This brief records a search among 12 sheets that contain antimony for a minimum direct gap of 0.665 eV (tolerance 0.040 eV). Each candidate is calculated in turn with VASP 6.6.1 at the r2SCAN+D4 level. Previous calculations give the following mean nearest-neighbour distances for the candidates.

| candidate | form | mean nearest-neighbour distance (Å) |
|---|---|---|
| BiSbTe3 | 3 layers | 3.060 |
| Sb2S3 | 3 layers | 2.703 |
| Sb2TeSe2 | 3 layers | 2.875 |
| InSbSe3 | single layer | 2.761 |
| Sb2AsPO8 | single layer | 1.676 |
| Sb2Te3 | single layer | 3.029 |
| Sb2AsPSe8 | single layer | 2.316 |
| BiSbS3 | single layer | 2.732 |
| Sb2AsPS8 | single layer | 2.156 |
| Sb2TeSeS | 2 layers | 2.856 |
| Bi2Sb2Te3Se3 | 2 layers | 2.896 |
| Sb2Se3 | single layer | 2.828 |

Previous calculations on sheets that contain antimony show that a smaller minimum direct gap is mostly found together with a larger mean nearest-neighbour distance. The next candidate is chosen with this in mind.

Sb2AsPSe8 is calculated first. Its minimum direct gap is 0.746 eV.

The value lies above the target. Moving to a larger mean nearest-neighbour distance, the next choice is Sb2S3 (mean nearest-neighbour distance: 2.703 Å), with the result 0.679 eV.

This candidate satisfies the target within the tolerance, which completes the search after two runs.